### Matching a target work function within films with (11-20) faces that contain oxygen

The aim is to find, among 13 films with (11-20) faces that contain oxygen, a crystal with a work function of 4.435 eV, to within 0.080 eV. Each candidate is calculated in turn with PBE in VASP.

Earlier calculations give the mean nearest-neighbour distance of each candidate:

```
candidate        crystal structure                   film  mean nearest-neighbour distance (Å)
Mg3SeO2(11-20)               P-3m1                  9.9 Å                                2.124
MgNiO2(11-20)                 R-3m                  7.5 Å                                2.032
Ga2CO(11-20)                  P3m1                 10.0 Å                                1.947
Ti5S3O2(11-20)                   –  8 Å, O at the surface                                2.246
MgPtO2(11-20)                 R-3m                  8.9 Å                                1.957
EuCuO2(11-20)                 R-3m                  3.7 Å                                1.895
NaCoO2(11-20)                 R-3m                  4.4 Å                                1.976
CoPtO2(11-20)                 R-3m                  4.3 Å                                1.888
BaHfO2(11-20)                  R3m                  3.7 Å                                2.098
MgZnO2(11-20)                 R-3m                  4.6 Å                                2.072
Al4P2S2O(11-20)                  –  8 Å, O at the surface                                2.193
LiNiIO6(11-20)                P312                  5.0 Å                                1.832
LiCoO2(11-20)               P6_3mc                  7.1 Å                                1.887
```

Earlier results for films with (11-20) faces that contain oxygen show that those with a larger mean nearest-neighbour distance mostly have a smaller work function. I use this to guide the choice.

The first candidate is Ga2CO(11-20), and its work function comes out as 4.938 eV.

Too high. I pick MgNiO2(11-20), with a larger mean nearest-neighbour distance of 2.032 Å, and get 3.974 eV.

From a straight line through the two latest results, the target lies near a mean nearest-neighbour distance of 1.991 Å. NaCoO2(11-20), with 1.976 Å, is closest and gives 3.482 eV.

The run for NaCoO2(11-20) goes against the tendency. Other factors besides the mean nearest-neighbour distance matter. Since the value falls short, I move to a smaller mean nearest-neighbour distance and choose MgPtO2(11-20) (1.957 Å). The result is 4.444 eV.

This crystal fits the requirement. Search complete.